The band gap of KMgF3 (cubic perovskite) is to be brought to 8.404 eV, within 0.200 eV, by choosing the share of Mg replaced by Cd. Calculations use r2SCAN in VASP 6.6.1. Only the settings 0, 33.3, 66.7 and 100 % are available for calculation.

A first calculation at 66.7 % gives 4.944 eV. The value is too low. The direction is not yet known, so a further run is made at 100 %. It yields 3.788 eV. The value moved further from the target. The next run is therefore at 0 %, on the other side. It yields 8.340 eV. At 0 %, the result of 8.340 eV meets the target. This required three runs.